At which biaxial strain in the (10-10) plane does Ga3AlN4 (P3m1) reach a strain normal to the plane of -0.64 %, within 0.10 %? We answer this with PET-OMat-S calculations in UPET. The available settings are -2.4, -1.2, +1.2 and +2.4 %, and runs are limited to these.

We start at +2.4 % and obtain -1.23 %.
It is known that a crystal that is stretched in a plane usually gets thinner across it. As the current value is too low, the search moves to +1.2 % and obtains -0.62 %.
That is close enough to the target of -0.64 %, and the search stops here.